## Tuning the band gap of Mg2SiO4 (Pnma) through the pressure

For Mg2SiO4 (Pnma), the band gap is to be brought to 6.86 eV, within 0.02 eV, by varying the pressure. Calculations with HSE06@PBE in GPAW 26.7.0 supply the values. The geometries come from an earlier relaxation with r2SCAN. The accessible settings are limited to 0, 2.5, 5 and 7.5 GPa.

Starting at 0 GPa, the calculation returns 6.73 eV.

A value too low at the extreme setting leaves settings on one side only. Of these, 2.5 GPa comes next. Its result is 6.85 eV.

With the target at 6.86 eV, the result falls within the tolerance. The search therefore stops.